## Which of the crystals of space group Pm has the wanted density

To find which of 10 crystals of space group Pm had a density of 8.7 g/cm³ (tolerance 0.3 g/cm³), I calculated the density candidate by candidate using GPAW with r2SCAN. The mean atomic mass of each candidate was already known and is listed below.

```
candidate      mean atomic mass (u)
Co3PtSi2Sn2                    83.2
CoNi3Si3Ge                     49.0
NbWCN                          75.7
ZrHfSiGe                       92.6
AlIn2BN4                       40.4
Ti2TaPd3Si2Ge                  80.5
NbW2Mo                        139.1
K2GeSnCl6                      48.2
Zr2TiPtSi4                     67.2
Si11Sn5                        56.4
```

Earlier results for crystals of space group Pm showed that those with a higher mean atomic mass mostly had a higher density, so I used that to guide the choice. First I calculated NbW2Mo. Its density was 14.2 g/cm³. That was too high, so I took a crystal with a lower mean atomic mass next: ZrHfSiGe, with a mean atomic mass of 92.6 u. It gave 8.6 g/cm³. With this crystal inside the tolerance, the search was complete after two runs.